### What pressure gives ZnPbTe2 (P-6m2) the lattice parameter c we want?

At which pressure does the lattice parameter c of ZnPbTe2 (P-6m2) reach 17.3674 Å, give or take 0.0300 Å? Calculations with PBE+D3(BJ) in GPAW 26.7.0 can answer that. The choice is limited to the settings that can actually be calculated, namely 0, 0.5, 1 and 1.5 GPa.

We start at 1.5 GPa and get 17.2039 Å.

Physics gives a clear hint here, since pressure usually shortens the lattice parameters. As the value so far is too low, the next step is 1 GPa, which yields 17.3634 Å. This is close enough to the target of 17.3674 Å, and the search stops.